Finding the pressure that gives In3BP4 (P-43m) the wanted mean nearest-neighbour distance

The target is a mean nearest-neighbour distance of 2.2355 Å for In3BP4 (P-43m), within 0.0009 Å, and the setting to be found is the pressure. All runs use PBEsol in SIESTA. Calculations can be run only at the following settings: 0, 0.5, 1, 1.5 and 2 GPa.

Starting at 1 GPa, the calculation gives 2.2327 Å. With the result too low, the choice of the next setting follows from the fact that pressure usually brings the atoms closer together. Running 0.5 GPa gives 2.2371 Å. No available setting meets the tolerance. The target of 2.2355 Å lies between the results for the neighbouring settings 0.5 GPa and 1 GPa, but neither result is close enough. The nearer one is 0.5 GPa, at 2.2371 Å. A straight line between the two results reaches 2.2355 Å at about 0.68 GPa.